# Looking among crystals of three elements for one with the wanted mean nearest-neighbour distance

Which of these 10 crystals of three elements has a mean nearest-neighbour distance of 2.5566 Å, within 0.0200 Å? To find out, I calculate the mean nearest-neighbour distance for one candidate at a time with MACE-MPA-0+D3(BJ) in MACE. The mean atomic mass of each candidate is already known and is listed below.

\begin{tabular}{lrr}
\hline
candidate & structure & mean atomic mass (u) \\
\hline
CdSnO2 & P2\_1/m & 65.8 \\
MgCdSe2 & P3m1 & 73.7 \\
BaCuF4 & Cmc2\_1 & 46.1 \\
LiNbS3 & R3c & 39.2 \\
AlInTe2 & P-6m2 & 99.3 \\
Ga5Sb2As3 & R3m & 81.7 \\
MgZnO2 & P-3m1 & 30.4 \\
BeBrCl & Pbam & 41.5 \\
NbAlO4 & Pnc2 & 30.6 \\
TaSbO4 & Cmmm & 61.1 \\
\hline
\end{tabular}

What helps here is that, for crystals of three elements, earlier results show a higher mean atomic mass mostly going with a larger mean nearest-neighbour distance. I picked candidates on that basis. Starting with NbAlO4, the result was 1.8905 Å. Too low, so the search moved to a higher mean atomic mass. The next candidate, Ga5Sb2As3 with 81.7 u, gave 2.4931 Å. The result lies below the target. The next candidate was AlInTe2, with a higher mean atomic mass of 99.3 u, and it gave 2.7088 Å. After three runs, the search has come up empty. Going by the results so far and the rule we used to steer it, the crystal we want should have a mean atomic mass between 81.7 u and 99.3 u, but none of the remaining candidates falls in that range. The closest we got was Ga5Sb2As3, at 2.4931 Å.